To find the strain along [1-100] under uniaxial stress at which Te (P3_121) has a volume per atom of 31.869 Å³ within 0.030 Å³, runs at several settings are calculated with PBE+D3(BJ) in the unnamed plane-wave code. Calculations are available only at -4.5, -3, -1.5 and 0 %.

The search begins at -4.5 %, which gives 31.489 Å³. So far the value is too low. It is known that stretching a crystal usually gives it more volume, and this points to -3 % as the next setting. The calculation there gives 31.676 Å³.

A straight line through the last two runs reaches the target at about -1.5 %. The nearest available setting is -1.5 %, which gives 31.880 Å³. Since the value is now within the tolerance, no further runs are needed. The search took three runs in all.

Each of the runs described so far appears in the table below, in the order in which it was carried out.

| strain (%) | volume per atom (Å³) |
|---|---|
| -4.5 | 31.489 |
| -3 | 31.676 |
| -1.5 | 31.880 |